# Identification of a crystal with a specified Debye temperature among crystals that contain gallium

It is asked which of 8 crystals that contain gallium has a Debye temperature of 405 K, within 4 K. The Debye temperature is calculated with PET-OMat-S in UPET for one candidate at a time. The mean atomic mass of each candidate is already known and is listed in the table below.

\begin{tabular}{lrr}
\hline
candidate & structure & mean atomic mass (u) \\
\hline
Ga6BSb4As3 & R3m & 81.5 \\
GaInAs2 & R3m & 83.6 \\
Al2Ga2Sb3P & Cmm2 & 73.7 \\
Li2Ga2SiGe & P-4m2 & 42.3 \\
Rb3GaP2 & C2/c & 64.7 \\
Ga2In3Sb4As & Imm2 & 104.6 \\
AlGaBi2 & R3m & 128.7 \\
RbGa6Au4 & P-6m2 & 117.4 \\
\hline
\end{tabular}

The choice is guided by a trend seen in earlier results for crystals that contain gallium: among them, a higher mean atomic mass mostly goes with a lower Debye temperature.

For the first candidate, RbGa6Au4, the calculation gives 187 K. A crystal with a lower mean atomic mass is needed because the last value is too low. The choice falls on Li2Ga2SiGe (mean atomic mass 42.3 u), which gives 405 K. This crystal is therefore the one that was sought, and the search ends.